# Setting the density of ScInCu2O4 (C2/m) by varying the strain along [001] under uniaxial stress

At which strain along [001] under uniaxial stress does the density of ScInCu2O4 (C2/m) reach 5.554 g/cm³, within 0.004 g/cm³? Calculations with PBEsol in SIESTA answer this. Runs can only be done at -1.5, -0.75, 0, +0.75 and +1.5 %. Nothing in between is available.

Starting at 0 %, the calculation returns 5.511 g/cm³. So far the result is too low. It is known that stretching a crystal usually lowers its density. This points to −1.5 % as the next setting, and it gives 5.552 g/cm³. This meets the tolerance, which ends the search after two runs.